# Finding the pressure that gives MoB2 (P6/mmm) a chosen Fermi velocity

PBEsol calculations in the unnamed plane-wave code are used to find the pressure at which the Fermi velocity of MoB2 (P6/mmm) equals 6.844 ×10⁵ m/s to within 0.020 ×10⁵ m/s. Runs are available at 0, 4, 8, 12 and 16 GPa and at no other settings.

We begin at 0 GPa and obtain 6.580 ×10⁵ m/s. With the starting setting at the edge of what is available and its result below the target, the search can only proceed in one direction. It moves to 8 GPa, where the calculation returns 6.757 ×10⁵ m/s.

A straight line through the last two runs reaches the target at about 11.9 GPa. The nearest available setting is 12 GPa, which gives 6.841 ×10⁵ m/s. This is within the tolerance, so the search is complete.

Below is a summary of all runs described in this section, in the order in which they were carried out.

```
pressure (GPa)  mean Fermi velocity (×10⁵ m/s)
0                                        6.580
8                                        6.757
12                                       6.841
```